### Finding the strain along [100] under uniaxial stress that gives SrLa2Cu2O6 (I4/mmm) its target density

The question for SrLa2Cu2O6 (I4/mmm) is at which strain along [100] under uniaxial stress its density reaches 6.54 g/cm³, within 0.01 g/cm³. We answer it with SevenNet-l3i5 calculations in SevenNet. We can run the calculations at -3, -2, -1 and 0 % and at no other settings.

First up is 0 %, giving 6.52 g/cm³. So far the result is too low. We know that stretching a crystal usually lowers its density, so that points to -2 % as the next setting. It gives 6.57 g/cm³. A straight line through the last two runs reaches the target at about -0.8 %. The nearest available setting is -1 %, which gives 6.54 g/cm³. Close enough to the target of 6.54 g/cm³, so we are done after three runs.